This study addressed the biaxial strain in the (001) plane required for a volume per atom of 15.240 Å³ in TiTaSiGe (Pmmm), within 0.030 Å³. The volume per atom was calculated with PBEsol using VASP. Only the settings -4.5, -3, -1.5 and 0 % were available for the calculations.

At 0 %, the initial run resulted in 15.485 Å³. The next step followed from the fact that stretching a crystal usually gives it more volume. Given that the value so far was too high, −3 % was evaluated and produced 15.041 Å³. A linear estimate from the last two runs placed the target near −1.7 %. The run at −1.5 %, the closest available setting, yielded 15.251 Å³. The target of 15.240 Å³ was thus met within the tolerance, and no further runs were made.